The task is to find which of 10 crystals of space group P3m1 has an effective hole mass of 1.0 mₑ, within 0.1 mₑ. The effective hole mass is calculated for one candidate at a time with r2SCAN in VASP. Structural relaxation preceded the calculations and was carried out with rev-vdW-DF2. The minimum direct gap of each candidate is known from earlier calculations and is listed below.

| candidate | minimum direct gap (eV) |
|---|---|
| GeBi3SbTe7 | 0.508 |
| GeBi2Sb2S7 | 0.678 |
| TiSn4Se2S8 | 0.388 |
| AlB5P2N4 | 1.183 |
| GeBi3SbSe7 | 0.430 |
| Sn3Se5S | 1.081 |
| W2TeSe3 | 1.187 |
| ZrSn4Se2S8 | 1.353 |
| Ca3SnI8 | 2.534 |
| ScGe2SbTe5 | 0.365 |

Among crystals of space group P3m1, a larger minimum direct gap has in earlier results mostly gone with a larger effective hole mass, and the choice is made accordingly.

For the first candidate, GeBi3SbSe7, the effective hole mass comes out as 0.2 mₑ.

As the result lies below the target, W2TeSe3 is chosen next for its larger minimum direct gap of 1.187 eV. It yields 1.0 mₑ.

This lies within the tolerance, which identifies this crystal as the one sought.